The runs below search 10 crystals of space group Immm for one with a formation energy of −1.2965 eV/atom, within 0.1000 eV/atom. Candidates are taken in turn, and each is calculated with PBE in CP2K 2026.2. The known mean atomic masses of the candidates are given in the table that follows.

```
candidate  mean atomic mass (u)
LaSc2S3                      54
ScSbSe3                      81
HfGe3O8                      44
Zr2HfS6                      61
Lu2Al3N5                     50
BiSbTe3                     143
Hf2TiO6                      56
ZrHf2O6                      60
ZrHfGe2                     104
AlSb                         74
```

The choice of candidates followed a trend seen in earlier results for crystals of space group Immm, where a higher mean atomic mass mostly comes with a higher formation energy.

1. The search begins with LaSc2S3, and the calculation gives −1.9479 eV/atom.
2. Being below the target, this calls for a higher mean atomic mass. The next candidate is therefore AlSb, whose mean atomic mass of 74 u leads to 0.0586 eV/atom.
3. The last two results, joined by a straight line, point to a mean atomic mass of about 60 u. Since ZrHf2O6 comes nearest among those left, with 60 u, it is calculated next and gives −3.4841 eV/atom.
4. Drawing a straight line through the two most recent results places the target near a mean atomic mass of 69 u. The nearest remaining candidate is Zr2HfS6 (61 u), which yields −1.3153 eV/atom.

With this the search ended, since this crystal meets the target of −1.2965 eV/atom, after four runs in total.